## How the strain along [001] under uniaxial stress is chosen to give ZrO2 (I4_1/amd) a wanted maximum zone-centre phonon frequency without LO shift

For ZrO2 (I4_1/amd), a maximum zone-centre phonon frequency without LO shift of 605.7 cm⁻¹ is wanted, with a tolerance of 0.5 cm⁻¹. The strain along [001] under uniaxial stress is changed from run to run, and the maximum zone-centre phonon frequency without LO shift is calculated each time with PBEsol in VASP 6.6.1. Calculations can be run only at the following settings: -2.25, -1.5, -0.75 and 0 %.

At 0 %, the first run gives 616.0 cm⁻¹. A value that is too high was found at the first setting, which lies at the edge of the available range. All remaining candidates are on one side of it. -1.5 % is therefore chosen, and the result is 609.0 cm⁻¹. A linear estimate from the last two runs puts the target at about -2.21 %. Since the nearest setting that can be used is -2.25 %, the next run is made there. It gives 605.4 cm⁻¹. The target is therefore met within the tolerance, and the search ends here after three runs.

The table below summarises the runs described above, listed in the order in which they were performed.

| strain (%) | max. phonon at Γ, no LO shift (cm⁻¹) |
|---|---|
| 0 | 616.0 |
| -1.5 | 609.0 |
| -2.25 | 605.4 |